The aim of this search is a Young's modulus of 257 GPa within 10 GPa among 9 crystals of two elements. The Young's modulus of each candidate was calculated individually with r2SCAN in VASP 6.6.1. The table below gives the mean nearest-neighbour distance of every candidate, taken from earlier calculations.

| candidate | structure | mean nearest-neighbour distance (Å) |
|---|---|---|
| PtRu3 | Cu3Au type | 2.703 |
| TaPd | P4/nmm | 2.699 |
| ScN | rock salt | 2.255 |
| MnAl2 | P4/mmm | 2.521 |
| HgPd | P4/mmm | 2.873 |
| CsCl | rock salt | 3.503 |
| BaSi2 | P4_332 | 2.765 |
| CdPd | WC type | 2.814 |
| NbS | I4_1md | 2.512 |

For crystals of two elements, earlier calculations show that the Young's modulus mostly falls as the mean nearest-neighbour distance rises: a larger mean nearest-neighbour distance usually comes with a lower Young's modulus. This guided my choice.

For the first candidate, CdPd, the calculation gives 88 GPa. Since the result falls short of the target, the next candidate has a smaller mean nearest-neighbour distance. I took NbS (2.512 Å) and obtained 260 GPa. The search therefore ends here, with this crystal as the one sought.